The aim was a volume per atom of 11.255 Å³ for SrVO3 (cubic perovskite), within 0.010 Å³, by adjusting the biaxial strain in the (001) plane. All runs were r2SCAN calculations in VASP 6.6.1. Bear in mind that the only settings available for runs are -1, -0.5, 0, +0.5 and +1 %.

I started at 0 %, which gave 11.383 Å³. So far the value had come out too high. As stretching a crystal usually gives it more volume, the sensible next step was −0.5 %, and that run gave 11.324 Å³. Going by a straight line through the two most recent runs, the target should lie near −1.08 %. I used the nearest available setting, −1 %, which gave 11.262 Å³. That falls within the tolerance, so no further runs were needed.

The table below gathers all of those runs, in the order they were made.

| strain (%) | volume per atom (Å³) |
|---|---|
| 0 | 11.383 |
| −0.5 | 11.324 |
| −1 | 11.262 |